Question: at which strain along [010] under uniaxial stress does the mean nearest-neighbour distance of HfTiGe2 (Cmmm) come to 2.654 Å, within 0.001 Å? I answer it with PBE calculations in VASP 6.6.1. I can only run the calculation at -1.5, 0, +1.5 and +3 %.

First run, at +3 %: 2.648 Å. Since the first run sat at an extreme setting and gave too low a value, only one direction is left to search. The next run used +1.5 %. It gave 2.655 Å. That is within the tolerance, so I stop here.